At what share of Mg replaced by Hg does the band gap of MgCdSeS (P3m1) reach 1.06 eV, to within 0.10 eV? This question is addressed here by calculations with PBE in CP2K 2026.2. These calculations start from structures that had already been relaxed with PBEsol. The set of settings at which calculations were possible is limited to 0, 25, 50, 75 and 100 %.

The first calculation, at 0 %, gives 1.71 eV. A value that is too high at an extreme setting leaves only one direction open. Accordingly, 25 % was examined next, and it gave 1.24 eV. Although the previous step brought the value closer to the target, it did not go far enough. The next run is made further on, at 75 %, and yields 0.37 eV. Between 25 % and 75 % the value passes through the target. A calculation at 50 %, inside this range, gives 0.74 eV. Between the adjacent settings 25 % and 50 % the result passes the target of 1.06 eV, but neither lies within the tolerance. The nearest result is that of 25 %, namely 1.24 eV. By linear interpolation, the target would be reached at about 34 %.